Which share of Ga replaced by Al gives Ga4AsP3 (Amm2) a volume per atom of 20.944 Å³, to a tolerance of 0.020 Å³? Runs with PBEsol in ABINIT settle the question. Only the settings 0, 25, 50, 75 and 100 % may be used for the runs.

Starting at 25 %, one obtains 20.858 Å³.

Since the result is too low and its trend with the setting is not yet known, a further run follows at 50 %, with 20.941 Å³.

That result lies within the tolerance, and the search is complete.